At which share of N replaced by C does TaW2MoN4 (Amm2) have a lattice parameter a of 2.898 Å, within 0.002 Å? We answer this question with PET-OMat-S calculations in UPET. For this question, the available settings are 0, 8.33, 12.5 and 25 %, and we cannot compute any values in between.

The first run, at 25 %, gives 2.865 Å. I start at one end of the range, and the result falls short. This leaves settings on one side only. With 12.5 %, the value becomes 2.878 Å.

We are moving the right way but have not yet reached the target, so we continue to 8.33 % and obtain 2.885 Å. The last two runs suggest, by a straight line, that the target lies at about 0.6 %. We therefore run at 0 %, the closest available choice, and get 2.899 Å. The search stops here, with four runs in total, because this value matches 2.898 Å closely enough.